We are given 11 films with (010) faces that contain lead. We look for one whose work function equals 4.767 eV to within 0.060 eV. Each candidate is calculated separately with PBEsol in the unnamed code.

Earlier calculations provide one number per candidate, the mean nearest-neighbour distance. The table shows them.

```
candidate         crystal structure                     film  mean nearest-neighbour distance (Å)
Si4Ge6SnPb(010)                  Cm                   18.3 Å                               2.4522
SnPb4Se5(010)                  R-3m                    6.4 Å                               2.8120
HgSnPb2(010)                     Cm                    6.8 Å                               3.0131
Pb5S2O8(010)                      –   15 Å, S at the surface                               2.1819
Pb5Se2O8(010)                     –  15 Å, Se at the surface                               2.1993
Ti4Si2GePb(010)                   –   7 Å, Pb at the surface                               2.6188
SiGe2Pb(010)                 Pmn2_1                    8.5 Å                               2.4526
La3Pb7(010)                    Cmmm                   13.0 Å                               3.3346
SiSn2Pb(010)                 P2_1/m                    4.4 Å                               2.7714
Si2Ge3Pb(010)                  Imm2                    6.1 Å                               2.4663
SiGe3SnPb2C(010)               Amm2                    8.3 Å                               2.3746
```

Earlier results give us a guide for films with (010) faces that contain lead. In them, the mean nearest-neighbour distance and the work function mostly move in opposite directions. So a larger mean nearest-neighbour distance points to a smaller work function.

First we take SiSn2Pb(010). Its work function is 4.122 eV. We are below the target. We therefore move to a smaller mean nearest-neighbour distance. The candidate Si2Ge3Pb(010) has 2.4663 Å and gives 4.802 eV. The value matches the target within the tolerance. This crystal is the one sought, found after two runs.